Runs with LDA in CP2K determine at which pressure the band gap of LaYGa2O6 (R32) equals 3.28 eV, within 0.04 eV. The crystal structures come from a prior relaxation with PBE. Only the settings 0, 5, 10 and 15 GPa are available for runs.

The first run, at 10 GPa, gives 3.85 eV. This is too high, and one run does not show which way to move, so the second run goes to 0 GPa. It gives 3.30 eV. The result matches the target of 3.28 eV within the tolerance, and the search stops after two runs.